At which biaxial strain in its plane does W2TeSe3 (single layer) have a mean nearest-neighbour distance of 2.5631 Å? A deviation of up to 0.0030 Å is accepted. The search uses Stillinger-Weber calculations run in LAMMPS 22 Jul 2025. The set of accessible settings is limited to -2, -1, 0, +1 and +2 %.

At 0 %, the first run gives 2.5415 Å. The last result was too low. It follows from physics that stretching a crystal usually moves its atoms apart. The search accordingly proceeds to +2 %. The run gives 2.5694 Å. One result is above the target and one below, at 0 % and +2 %. The next setting, +1 %, lies between them. It gives 2.5556 Å. The settings +1 % and +2 % are neighbours in the range. The target of 2.5631 Å lies between their results. Neither result is within the tolerance. The closer one is +2 %, with 2.5694 Å. A straight line between the two results reaches the target at about +1.5 %.

Below, the runs are listed in the order in which they were carried out.

```
strain (%)  mean nearest-neighbour distance (Å)
0                                        2.5415
2                                        2.5694
1                                        2.5556
```